# Setting the mean nearest-neighbour distance of BaTiO3 (Amm2) by varying the biaxial strain in the (100) plane

The aim is a mean nearest-neighbour distance of 2.0749 Å for BaTiO3 (Amm2), within 0.0020 Å. The biaxial strain in the (100) plane required is searched for with SevenNet-l3i5 in SevenNet 0.13.0. No settings other than -2.4, -1.2, 0, +1.2 and +2.4 % were considered in the runs.

At 0 %, the first run yields 2.0704 Å. The value falls short of the target, but the direction of change cannot be told from a single run. A further run at −1.2 % gives 2.0784 Å. The target of 2.0749 Å falls between the results for −1.2 % and 0 %, which are adjacent settings, yet neither result is within the tolerance. −1.2 % comes closest, at 2.0784 Å. A straight line between the two results gives about −0.7 %.